Finding a wanted effective electron mass among crystals of space group R-3m

The question is which of 9 crystals of space group R-3m has an effective electron mass of 0.28 mₑ, within 0.02 mₑ. I calculated the effective electron mass for one candidate at a time, with PBEsol in Quantum ESPRESSO 7.5. I looked up the minimum direct gap for each candidate in earlier calculations. The table below lists them.

```json
[
  {"candidate": "NaScO2", "minimum direct gap (eV)": 4.7},
  {"candidate": "LiInS2", "minimum direct gap (eV)": 1.8},
  {"candidate": "AgHF2", "minimum direct gap (eV)": 1.4},
  {"candidate": "CdCN2", "minimum direct gap (eV)": 2.4},
  {"candidate": "CdPb3Se4", "minimum direct gap (eV)": 0.3},
  {"candidate": "SrCdF4", "minimum direct gap (eV)": 4.5},
  {"candidate": "RbTlO2", "minimum direct gap (eV)": 1.1},
  {"candidate": "KAsS2", "minimum direct gap (eV)": 1.7},
  {"candidate": "Mg2Al3InO8", "minimum direct gap (eV)": 3.6}
]
```

Among crystals of space group R-3m, a larger minimum direct gap mostly goes with a larger effective electron mass. That is what earlier results show. It guided my choice here.

The first candidate is NaScO2. Its effective electron mass comes out as 1.11 mₑ. Too high, so I picked CdPb3Se4, whose minimum direct gap is smaller at 0.3 eV. Its result is 0.12 mₑ. A straight line through the last two results puts the target at a minimum direct gap of about 1.0 eV. RbTlO2 comes nearest among those left, at 1.1 eV. It gives 0.27 mₑ. With 0.27 mₑ, RbTlO2 is within the tolerance. The search ended after three runs.